# Finding the pressure that gives Ti4Mo2CN (P-3m1) the volume per atom I want

To find the pressure at which Ti4Mo2CN (P-3m1) has a volume per atom of 13.234 Å³ (within 0.030 Å³), I ran a series of PBE calculations with Quantum ESPRESSO. The calculations can only be done at 0, 2, 4 and 8 GPa, not at values in between.

A first calculation at 8 GPa comes out at 12.847 Å³. Because pressure lowers the volume per atom, a result that is too low points toward 2 GPa. Running that setting gives 13.228 Å³. The result is within the tolerance, which ends the search after two runs.